## The maximum zone-centre phonon frequency without LO shift across crystals of space group P4/mmm and the search for a target value

We ask which of 10 crystals of space group P4/mmm has a maximum zone-centre phonon frequency without LO shift of 345.3 cm⁻¹, within 10.0 cm⁻¹, and calculate the maximum zone-centre phonon frequency without LO shift one candidate at a time with PET-OMat-S in UPET 0.3.1.

The following table collects the volume per atom of the candidates, taken from earlier calculations.

<table>
<tr><th>candidate</th><th>volume per atom (Å³)</th></tr>
<tr><td>Mo2SiN</td><td>13.058</td></tr>
<tr><td>CuAg2Rh</td><td>15.305</td></tr>
<tr><td>NbCoSi2</td><td>13.377</td></tr>
<tr><td>La2AlFeO6</td><td>11.325</td></tr>
<tr><td>Ti3NbN4</td><td>10.024</td></tr>
<tr><td>YHfN2</td><td>12.977</td></tr>
<tr><td>Zn2Al3Ni5</td><td>12.018</td></tr>
<tr><td>NiCu2Ag</td><td>12.965</td></tr>
<tr><td>TaCo2Ir</td><td>13.131</td></tr>
<tr><td>Nb3W</td><td>17.642</td></tr>
</table>

Earlier work on crystals of space group P4/mmm shows the maximum zone-centre phonon frequency without LO shift mostly falling as the volume per atom rises, so candidates with a larger volume per atom are expected to have a lower maximum zone-centre phonon frequency without LO shift.

We begin with Nb3W, which gives 236.4 cm⁻¹.

The result falls short of the target. We therefore pick CuAg2Rh, whose volume per atom is smaller at 15.305 Å³, and obtain 199.6 cm⁻¹.

Against expectation from the volume per atom, the value for CuAg2Rh lies further from the target. We carry on with the search. Since the value lies below the target, we choose a smaller volume per atom and calculate TaCo2Ir (13.131 Å³), which gives 235.2 cm⁻¹.

The value falls short, so we move to Zn2Al3Ni5, with a smaller volume per atom of 12.018 Å³. It returns 340.4 cm⁻¹.

This crystal meets 345.3 cm⁻¹, and the search concludes.